## Searching crystals of 5 elements for a wanted mean nearest-neighbour distance

The goal is a mean nearest-neighbour distance of 2.05 Å, within 0.03 Å. The candidates are 13 crystals of 5 elements. We calculate them one after the other with AM05, using SIESTA.

Each candidate has a known mean atomic mass. You find it in the following table.

| candidate | structure | mean atomic mass (u) |
|---|---|---|
| ZrHfTiSiO8 | I-4 | 39.5 |
| KCaZrTaO6 | F-43m | 44.7 |
| ZnCd2HgSe2S2 | P3m1 | 89.1 |
| RbZn2BCl2O3 | R32 | 38.4 |
| ZrHfSiGeO8 | I-4 | 41.5 |
| KNa2Ti2AgO6 | C2 | 32.1 |
| MgCd4HgSeS5 | Cm | 76.2 |
| ZnSnPb6Te5Se3 | Amm2 | 143.9 |
| Cd3Hg3TeSe2S3 | P31m | 110.1 |
| Al2Ga5InSb2P6 | Pm | 59.2 |
| Rb2Se2SN2O3 | Pm | 43.7 |
| MgCd4HgSe3S3 | Cm | 84.0 |
| ScAlGaIn3N6 | Cm | 47.5 |

Which candidate comes next? For crystals of 5 elements, earlier results help. A higher mean atomic mass there mostly means a larger mean nearest-neighbour distance. First we calculate KCaZrTaO6. Its mean nearest-neighbour distance is 2.16 Å. The result is too high. Next comes a crystal with a lower mean atomic mass. We take KNa2Ti2AgO6 (32.1 u) and get 2.05 Å. The search ends here, after two runs. This is the crystal we looked for.